### On the work function of films that contain silicon and the search for a target value

The aim is to find, among 13 films that contain silicon, a crystal whose work function equals 4.4 eV to within 0.1 eV. Candidates are evaluated successively by PBEsol calculations with CP2K. Earlier calculations provide the mean nearest-neighbour distance for every candidate, as summarised in the following table.

```
candidate,crystal structure,film,mean nearest-neighbour distance (Å)
CaSi2(11-20),–,"10 Å, Ca at the surface",2.630
TaNbSi4(0001),–,"9 Å, Ta at the surface",2.586
Ni2Ir7Ru5Si14(110),–,"15 Å, Ni at the surface",2.455
LaTiSi2(100),Pmn2_1,7.5 Å,2.594
Si2Sn3Sb5(100),–,"15 Å, Si at the surface",2.940
TiTaSi2(010),–,"8 Å, Ta at the surface",2.618
Co2Ir7Ru5Si14(110),–,"15 Å, Co at the surface",2.447
Si2GeC(11-20),R3m,5.1 Å,2.006
WMo2Si6(001),C222,6.6 Å,2.527
TiSi(010),–,"8 Å, Ti at the surface",2.617
RhSi(001),P2_1/c,10.2 Å,2.406
PtSi(001),Pnma,8.9 Å,2.410
Ir3SiGe2(001),–,"9 Å, Si at the surface",2.424
```

The choice of the next candidate is informed by earlier results for films that contain silicon, in which the work function tends to be smaller where the mean nearest-neighbour distance is larger.

The initial candidate, TiSi(010), returns a work function of 3.7 eV. This result is too low, so a crystal with a smaller mean nearest-neighbour distance is chosen next: RhSi(001), with a mean nearest-neighbour distance of 2.406 Å. It gives 4.9 eV. A linear estimate places the target at a mean nearest-neighbour distance of about 2.494 Å. Among the candidates still available, WMo2Si6(001) (2.527 Å) lies nearest and returns 4.6 eV. With the result too high, LaTiSi2(100) is selected for its larger mean nearest-neighbour distance (2.594 Å). Its calculated value is 3.4 eV. A straight line through the last two results places the target at a mean nearest-neighbour distance of about 2.538 Å. Among the remaining candidates, TaNbSi4(0001) (2.586 Å) comes closest and gives 4.4 eV. This identifies the crystal sought, and no further candidates need to be examined.